Among 10 crystals that contain zinc, one with a minimum direct gap of 0.744 eV to within 0.070 eV is sought. Each candidate in turn is calculated with PBEsol in CP2K 2026.2. Below, each candidate is listed with its mean atomic mass, which is already known.

| candidate | mean atomic mass (u) |
|---|---|
| BaZnSO (Cmcm) | 63 |
| MgZn3Cl8 (Immm) | 42 |
| ZnCd3Se2S2 (Pm) | 78 |
| HfZn2SnO6 (R3) | 52 |
| ZnCdSeS (P3m1) | 72 |
| MgZn2Se3 (I-4m2) | 65 |
| HfZnCu2Se4 (I-4) | 86 |
| ZnGeO3 (R3c) | 37 |
| Zn3CdSeS3 (R3m) | 60 |
| MgZnO2 (P3m1) | 30 |

Earlier results for crystals that contain zinc show that those with a higher mean atomic mass mostly have a smaller minimum direct gap. This relation guides the choice among the candidates.

1. The calculation for the first candidate, BaZnSO, yields 2.167 eV.
2. The result is too high. The next candidate therefore has a higher mean atomic mass: ZnCd3Se2S2, at 78 u, which gives 0.717 eV.

It is thus the crystal that was looked for.